This search looks for a crystal with a band gap of 0.788 eV, within 0.050 eV, among 15 crystals that contain aluminium. The band gap is calculated with PBE+D3 in CP2K 2026.2, one candidate at a time.

Each candidate has a mean nearest-neighbour distance from earlier calculations. These values are collected in the following table.

| candidate | structure | mean nearest-neighbour distance (Å) |
|---|---|---|
| AlAgO2 | R-3m | 1.975 |
| Al2SeS | R3m | 2.390 |
| BaAlSiH | P3m1 | 2.146 |
| AlIn3SbP3 | R3m | 2.507 |
| AlGa2InBiSbAs2 | Pm | 2.565 |
| Al5GaAsPN4 | P3 | 1.985 |
| AlGa2InAs4 | P-4m2 | 2.502 |
| Ba3Al2Si2 | Immm | 2.948 |
| AlGaBi2 | P-4m2 | 2.767 |
| Al3InSb2As2 | Pmm2 | 2.576 |
| AlBSb2 | P3m1 | 2.422 |
| Al2In4As3N3 | Pmm2 | 2.248 |
| AlBAs2 | P-4m2 | 2.228 |
| Al2InSb3 | P3m1 | 2.708 |
| AlGa2As3 | Imm2 | 2.468 |

In earlier results for crystals that contain aluminium, the mean nearest-neighbour distance and the band gap mostly move in opposite directions. Candidates with a larger mean nearest-neighbour distance are therefore expected to have a smaller band gap. This guides the choice.

The search starts with AlGa2InAs4. The result is 0.264 eV.

This result is too low. The next candidate therefore has a smaller mean nearest-neighbour distance. It is BaAlSiH, with a mean nearest-neighbour distance of 2.146 Å. Its result is 0.819 eV.

This is the crystal the search was looking for. It was found after two runs.